## Search for a target mean nearest-neighbour distance among crystals that contain carbon

Among 12 crystals that contain carbon, we seek one with a mean nearest-neighbour distance of 2.15 Å within 0.04 Å. The mean nearest-neighbour distance is calculated for one candidate at a time with PET-MAD-S 1.6 in UPET. Known values of mean atomic mass for the candidates are given below.

```
candidate	structure	mean atomic mass (u)
VWCS	R3m	69.7
Ga2InTl3C3	P-62m	100.4
Ta3CN2	Amm2	97.1
CaZnC2O6	R-3	22.5
TiNbInC	P-6m2	66.9
SiC2N4	Pn-3m	15.4
AgAuB4C4	P2/m	39.6
HfTi2CN2	C2/c	52.4
Al3Ga5C6	Pm	35.8
Ge2Pb3C	Cm	129.8
Zr4HgGeC2	P-6m2	82.8
Ta3VC2	P3m1	103.0
```

The choice of the next candidate is informed by earlier results for crystals that contain carbon, in which the mean nearest-neighbour distance tends to be larger where the mean atomic mass is higher.

Calculation of the mean nearest-neighbour distance of Ta3CN2, the first candidate, gives 2.09 Å. This result is too low, so a crystal with a higher mean atomic mass is chosen next: Ta3VC2, with a mean atomic mass of 103.0 u. It gives 2.14 Å. This identifies the crystal sought, and no further candidates need to be examined.